Which pressure gives Sn (I4_1/amd) the wanted Drude plasma energy

We search for the pressure that brings the Drude plasma energy of Sn (I4_1/amd) to 9.35 eV, allowing 0.01 eV, using PBEsol in VASP. Runs are possible only at 0, 1, 2 and 3 GPa, so the answer is limited to these settings.

Starting from 0 GPa, the calculation returns 9.17 eV. Run one was made at the edge of the available settings. Its value was too low, which leaves settings on one side only. Setting 1 GPa comes next and gives 9.27 eV. The straight line through the last two results meets the target at roughly 1.8 GPa. Running at the nearest setting, 2 GPa, gives 9.35 eV. The result is close enough to 9.35 eV, and no further runs are needed.